The task is to pick from 10 crystals of space group P2/m that contain nitrogen the one whose shear modulus comes within 1 GPa of 156 GPa. Calculations with PET-OMat-S+D3(BJ) in UPET are run for one candidate at a time. From earlier calculations we have the formation energy for each candidate. These values are shown below.

```
candidate   formation energy (eV/atom)
Sc2AlIn3N6                     −0.7686
ScAlIn2N4                      −0.7039
Sc7InN8                        −1.8416
YAl2InN4                       −1.0017
Y2ScAlN4                       −1.6737
Y3Sc2InN6                      −1.6129
Sc3AlIn2N6                     −1.1637
Sc5AlN6                        −1.9615
YSc2InN4                       −1.4804
YScAlInN4                      −1.2270
```

Earlier results for crystals of space group P2/m that contain nitrogen show that formation energy and shear modulus mostly move in opposite directions, so that a higher formation energy tends to go with a smaller value of shear modulus. We use this to guide the choice among the candidates. We start with Sc2AlIn3N6, for which the calculation gives 110 GPa. This is too low, so we turn to a crystal with a lower formation energy: Sc5AlN6, whose formation energy is −1.9615 eV/atom. It gives 156 GPa. The result meets the condition, so this is the crystal sought, found after two runs.